At what biaxial strain in its plane does the mean nearest-neighbour distance of MgCl2 (single layer) come to 2.507 Å, within 0.001 Å? To find out, calculations were run with PBEsol in VASP. Calculations are available only at the settings -0.5, 0, +0.5 and +1 %.

The search begins at 0 %, where the result is 2.497 Å. The value so far is too low. Since stretching a crystal usually moves its atoms apart, the next run used +0.5 %, which gave 2.502 Å.

From the last two runs, a linear estimate puts the target at roughly +1.00 %. At +1 %, the nearest setting available, the result is 2.507 Å. Since this value is within the tolerance of the target value, no further runs are needed.